Selection from crystals of four elements on the basis of degree of spin polarisation near the Fermi level

This memo sets out a search among 12 crystals of four elements for a degree of spin polarisation near the Fermi level of 21.76 % within 3.00 %, calculating one candidate at a time with PBEsol in SIESTA 5.4.2.

For guidance, the mean atomic mass of each candidate, already known, is tabulated below.

\begin{tabular}{lrr}
\hline
candidate & structure & mean atomic mass (u) \\
\hline
Sr2Mn2ZnAs3 & I4mm & 71.91 \\
La2TiCoO6 & Fm-3m & 48.06 \\
Ru2SnPbO6 & P4/mmm & 62.40 \\
Ca2VSnO6 & P4/mmm & 34.58 \\
Lu2TiCoO6 & Fm-3m & 55.27 \\
Sr2Mn2ZnSn3 & I4mm & 88.33 \\
CrMoCN & P3m1 & 43.49 \\
Sr2Mn2ZnBi3 & I4mm & 122.18 \\
ZrRu2PbO6 & P4/mmm & 59.66 \\
Sr2Mn2ZnPb3 & I4mm & 121.51 \\
Sr2Mn2ZnSb3 & I4mm & 89.47 \\
VPb2BiO6 & P4/mmm & 77.03 \\
\hline
\end{tabular}

Past results for crystals of four elements suggest that a higher mean atomic mass mostly means a lower degree of spin polarisation near the Fermi level, and this is used to guide the search.

We began with La2TiCoO6, which gives 100.00 %.

Since the value is too high, the search moves to a higher mean atomic mass and takes Sr2Mn2ZnBi3 (122.18 u), which yields 24.65 %.

This is the crystal sought, and the search ends after two runs.